The task is set for Ti2CrN3 (P-3m1). At which strain along [0001] under uniaxial stress does its mean nearest-neighbour distance come to 2.1065 Å, within 0.0007 Å? Calculations with PBE in VASP 6.6.1 are used to answer this. Available settings: 0, +1.5, +3 and +4.5 %. No other settings can be run.

A first run at 0 % gives 2.0973 Å. +1.5 % is chosen next. The reason is that the current value is too low and stretching a crystal usually moves its atoms apart. The run at +1.5 % gives 2.1020 Å. By a linear estimate, about +2.9 % is needed. This is rounded to +3 %. There, 2.1069 Å is obtained. The tolerance is met, so no further runs are needed.